Among 14 crystals of space group Imm2 that contain phosphorus, one with a minimum optical phonon frequency of 41.03 cm⁻¹ is sought, within 5.00 cm⁻¹. The minimum optical phonon frequency comes from PBE runs in Quantum ESPRESSO, one candidate after the other. Candidates with their known mean atomic mass:

| candidate | mean atomic mass (u) |
|---|---|
| In3SbP2 | 88.0 |
| GaIn2As2P | 80.0 |
| AlGaInP3 | 50.7 |
| AlGa2P2N | 40.4 |
| GaIn2Sb2P | 95.6 |
| Al2B3PN4 | 17.3 |
| Al3As2P | 43.6 |
| TaNbP2 | 84.0 |
| Al2BAs2P | 40.9 |
| AlGa2As2P | 57.9 |
| Al2InAs2P | 58.3 |
| Nb2AsP | 72.9 |
| Ga2SbAs2P | 73.7 |
| Al2GaAs2P | 50.8 |

Earlier results for crystals of space group Imm2 that contain phosphorus suggest that a higher mean atomic mass usually comes with a lower minimum optical phonon frequency. The search uses this.

The first candidate is Al2InAs2P, with a minimum optical phonon frequency of 75.85 cm⁻¹. The result exceeds the target, so a crystal with a higher mean atomic mass follows. Ga2SbAs2P, with 73.7 u, gives 42.34 cm⁻¹. This crystal meets the target of 41.03 cm⁻¹, and the search ends after two runs.